We want to know the biaxial strain in the (11-20) plane for which the density of AmRbO2F2 (R-3m) comes to 6.470 g/cm³ within 0.008 g/cm³. Calculations with PBEsol, carried out in the unnamed plane-wave code, will tell us. The set of possible settings is fixed: runs can be made at 0, +0.75, +1.5 and +2.25 %, but not at any other value.

The first calculation, at +1.5 %, yields 6.362 g/cm³. Since the value is too low and stretching a crystal usually lowers its density, there is no need to test settings on the other side. The next run, at +0.75 %, produces 6.418 g/cm³. If we draw a straight line through the two most recent results, it meets the target near +0.05 %. We therefore run at 0 %, the closest setting we can use, and get 6.474 g/cm³. This result is within the tolerance, which completes the search.